We look for the pressure that brings the mean nearest-neighbour distance of W3Si4Ge2 (Cm) to 2.595 Å within 0.001 Å, using PBEsol in VASP. Runs are possible at 0, 2, 4 and 8 GPa, and at no other setting.

We begin with 0 GPa. The result is 2.606 Å. We know that pressure usually brings the atoms closer together. With the current value too high, this points to 2 GPa, which yields 2.600 Å. The linear estimate from the last two runs points to about 3.7 GPa. We run at 4 GPa, the closest available setting, and obtain 2.594 Å. That is close enough to the target 2.595 Å, and the search ends. It takes three runs in total.

Here are all the runs from the steps above, listed in the order in which they run.

| pressure (GPa) | mean nearest-neighbour distance (Å) |
|---|---|
| 0 | 2.606 |
| 2 | 2.600 |
| 4 | 2.594 |